**Adjustment of biaxial strain in the (110) plane to reach a set volume per atom for InSnO4 (I-4m2)**

Calculations with PBEsol in SIESTA 5.4.2 were used to find at which biaxial strain in the (110) plane the volume per atom of InSnO4 (I-4m2) came to 14.974 Å³, within 0.020 Å³. Calculations could be carried out only at -3.6, -2.4, -1.2 and 0 %.

The run at -3.6 % came first and gave 14.659 Å³.

The result up to this point was too low. Because stretching a crystal usually gives it more volume, the setting was changed to -1.2 %. This gave 14.883 Å³.

A linear estimate from the last two runs gave about -0.2 %, and the calculation was therefore made at 0 %, the nearest setting, yielding 14.979 Å³.

This lay within the tolerance, and no further settings were tried.